## Matching a target formation energy within crystals of space group Pm

Which of 12 crystals of space group Pm has a formation energy of -0.795 eV/atom within 0.040 eV/atom? The formation energy is calculated with PBE+D3(BJ) in VASP, one candidate at a time.

From earlier calculations, the candidates have the following mean nearest-neighbour distances.

\begin{tabular}{lr}
\hline
candidate & mean nearest-neighbour distance (Å) \\
\hline
Mg2PbIBr5 & 2.8225 \\
ZrMoTe2Se2 & 2.6523 \\
GaGeSnSb3S8 & 2.4571 \\
WMo3Te2Se3S3 & 2.4835 \\
YTaS6 & 2.3253 \\
TiPtSe2S2 & 2.4046 \\
NbWTeS3 & 2.4720 \\
Nb2Mo2TeSe7 & 2.5714 \\
LiInBiSb7Te14 & 2.9836 \\
Bi3SbTe6 & 3.0660 \\
Sb4Te4SeS & 2.8978 \\
ReMo3Se3S5 & 2.4239 \\
\hline
\end{tabular}

Since earlier results for crystals of space group Pm show that a larger mean nearest-neighbour distance mostly goes with a higher formation energy, the choice follows this trend.

For the first candidate, WMo3Te2Se3S3, the formation energy is -0.645 eV/atom. The value exceeds the target, so TiPtSe2S2, with a smaller mean nearest-neighbour distance of 2.4046 Å, comes next and gives -0.787 eV/atom. It is thus the crystal sought, identified after two runs.